I looked for the biaxial strain in the (10-10) plane that brings the strain normal to the plane of MgZn3CdO5 (R3m) to -3.550 %, within 0.400 %, using SevenNet-l3i5+D3(BJ) in SevenNet 0.13.0 and trying one setting after another. I should add that I can only run the calculations at -3, -1.5, +1.5 and +3 % and at nothing in between.

At -1.5 %, the first calculation came out at 1.792 %. The value so far was too high, and since a crystal that is stretched in a plane usually gets thinner across it, the next setting had to lie on the side that corrects this. I chose +3 %, which gave -3.510 %. Since this lies within the tolerance, the search was complete after two runs.